# Search over biaxial strain in the (10-10) plane for a target volume per atom in Al4NiRu (R-3m)

The aim is to find the biaxial strain in the (10-10) plane for which Al4NiRu (R-3m) has a volume per atom of 16.139 Å³, with a tolerance of 0.020 Å³. Each run is a calculation with PBEsol in VASP 6.6.1. Calculations are available only at the following settings: 0, +1, +2 and +3 %.

A first calculation at 0 % yields 15.710 Å³. The value so far is too low. Since stretching a crystal usually gives it more volume, the next run moves to +1 %, which gives 15.856 Å³. The last two runs, joined by a straight line, point to about +2.9 %. The nearest available setting is +3 %. It gives 16.150 Å³. The result lies within the tolerance, and no further runs are needed.